A screen of crystals that contain selenium by mean nearest-neighbour distance

Calculations with PBE+D4, run in CP2K, are made one candidate at a time to find which of 13 crystals that contain selenium reaches a mean nearest-neighbour distance of 2.660 Å, within 0.020 Å.

The candidates and their known values of the mean atomic mass are given below.

```
candidate           mean atomic mass (u)
ZnCdSe2 (R3m)                       83.9
MgZn2Se3 (I-4m2)                    65.3
Cd4SeS3 (P-43m)                     78.1
ZnIn2Se4 (I-4)                      87.3
Cd2SeS (P3m1)                       84.0
Al2SeS (P-6m2)                      41.2
BiSb3Te4Se2 (Cm)                   124.3
Cd2SeS (P-4m2)                      84.0
Mg3CdSe2S2 (Cm)                     50.9
Cd10Te8SeS (Pm)                    112.8
Bi2TeSe2 (C2/m)                    140.7
Cd3HgSe4 (Pm)                      106.7
Cu2AuAsSe4 (P-42m)                  89.4
```

Within crystals that contain selenium, those with a higher mean atomic mass have mostly shown a larger mean nearest-neighbour distance in earlier results, and this guides the search. The search begins with Cd4SeS3. Its mean nearest-neighbour distance is 2.569 Å. Too low. A higher mean atomic mass should help, so ZnIn2Se4 (87.3 u) comes next and yields 2.524 Å. The rule of thumb did not hold for ZnIn2Se4, whose result lies further from the target. The mean atomic mass alone does not decide the outcome, and the search continues. To bring the value up, the search moves to a higher mean atomic mass. With 112.8 u, Cd10Te8SeS is chosen, and it gives 2.754 Å. Next comes Cd3HgSe4, whose mean atomic mass of 106.7 u is closest to the linear estimate of 102.4 u. Its result is 2.664 Å. This is the crystal that was sought, and no further candidates need to be checked.